**Finding the biaxial strain in the (001) plane that gives LuNbO4 (P2/c) the wanted density**

This search concerns LuNbO4 (P2/c). We want the biaxial strain in the (001) plane at which its density is 7.82 g/cm³, within 0.01 g/cm³. All runs use MACE-MPA-0+D3(BJ) in MACE. You can run the calculation at -0.75, 0, +0.75 and +1.5 %, but at no other setting.

First we calculate at 0 %. This gives 7.78 g/cm³.

With −0.75 % we get 7.85 g/cm³. We chose this setting because the last value was too low and stretching a crystal usually lowers its density. The closest result is 7.85 g/cm³, from −0.75 %. It is still outside the tolerance. The target 7.82 g/cm³ lies between the results for the neighbours −0.75 % and 0 %. A straight line between these results crosses the target at about −0.43 %.